The question here is at which biaxial strain in the (001) plane the density of CeO2 (fluorite) reaches 7.035 g/cm³, within 0.010 g/cm³. We answer it with PBE+D3 calculations in GPAW. The available settings are limited to -1, -0.5, 0, +0.5 and +1 %.

Starting at 0 %, the result is 7.088 g/cm³. Our current value is too high, and stretching a crystal usually lowers its density. The search therefore moves to +0.5 %, which gives 7.038 g/cm³. This is close enough to the target, and no further runs are needed.